Dependence of the mean nearest-neighbour distance of Ti2InCN2 (Cm) on the strain along [100] under uniaxial stress

At what strain along [100] under uniaxial stress does the mean nearest-neighbour distance of Ti2InCN2 (Cm) come to 2.125 Å, within 0.001 Å? To find out, calculations were run with PBE in VASP 6.6.1. Calculations are available only at the settings -1, 0, +1 and +2 %.

The first run, at 0 %, gives 2.134 Å. The value so far is too high. Since stretching a crystal usually moves its atoms apart, the next run used −1 %, which gave 2.125 Å. The result falls within the tolerance, which ends the search after two runs.